# Finding a crystal with a set density among crystals that contain phosphorus

Candidates: 16 crystals that contain phosphorus. Target density: 3.698 g/cm³, within 0.100 g/cm³. Method: MACE-MPA-0 in MACE 0.3.16, one candidate at a time. The mean atomic mass of all candidates is already at hand:

| candidate | structure | mean atomic mass (u) |
|---|---|---|
| GaIn2As2P | Cm | 80 |
| Nb2AsPO10 | P-4m2 | 32 |
| LiMnPO4 | I-4 | 22 |
| CrPO4 | Cmcm | 24 |
| La4P2O3 | P-6m2 | 74 |
| BP | wurtzite | 21 |
| LuPO4 | P6_422 | 45 |
| GaIn2AsP2 | I-4m2 | 73 |
| In3AgP2Se2 | P-4m2 | 84 |
| AlGa4InAs2P4 | Cm | 58 |
| In5BP3N3 | Cm | 60 |
| AlGaAsP | P3m1 | 51 |
| CrP | rock salt | 41 |
| Ga3InP4 | R3m | 56 |
| B3AsP2 | I-4m2 | 28 |
| Mg3P2 | P-3m1 | 27 |

Earlier results for crystals that contain phosphorus show a trend. Those with a higher mean atomic mass mostly have a higher density. This guides the choice. The search starts with Nb2AsPO10. The result is 4.018 g/cm³. The result is too high. Next is CrPO4, with a lower mean atomic mass (24 u). It gives 3.760 g/cm³. This is the crystal sought. The search ends.